**Matching a wanted defect formation energy within strontium vacancies**

The 12 strontium vacancies are searched for a defect formation energy of 2.9 eV, within 0.3 eV, by calculating one candidate at a time with r2SCAN in VASP 6.6.1.

Earlier calculations provide the outward shift of the neighbours of every candidate, listed below.

| candidate | crystal structure | defect | mean outward shift of neighbours (Å) |
|---|---|---|---|
| SrCaAsI | Pmm2 | Sr vacancy, cell of 31 atoms | -0.931 |
| SrAl4 | I4/mmm | Sr vacancy, cell of 24 atoms | -0.020 |
| SrO | rock salt | Sr vacancy, cell of 31 atoms | 0.194 |
| SrCaSi | Pnma | Sr vacancy, cell of 23 atoms | -0.039 |
| CsSrCl3 | Cmcm | Sr vacancy, cell of 29 atoms | 0.402 |
| BaSr7Ti8O24 | Pm-3m | Sr vacancy (site 3 of 3), cell of 39 atoms | 0.075 |
| SrMoO4 | I4_1/a | Sr vacancy, cell of 23 atoms | 0.113 |
| SrI2 | fluorite | Sr vacancy, cell of 23 atoms | 0.109 |
| Ba3Sr5Ti8O24 | P4/mmm | Sr vacancy (site 4 of 4), cell of 39 atoms | 0.077 |
| SrCuP | P6_3/mmc | Sr vacancy, cell of 23 atoms | -0.021 |
| Sr2ZrTiO6 | I4/m | Sr vacancy, cell of 29 atoms | 0.069 |
| SrMg2N2 | P4mm | Sr vacancy, cell of 29 atoms | -0.152 |

For strontium vacancies, earlier results link a larger outward shift of the neighbours mostly to a higher defect formation energy. The search uses this to choose candidates.

First candidate: the Sr vacancy in SrCuP, giving 3.6 eV.

Since the value is too high, the search moves to a smaller outward shift of the neighbours: the Sr vacancy in SrCaSi (-0.039 Å), giving 2.9 eV.

The value falls inside the tolerance, so the search stops with this crystal.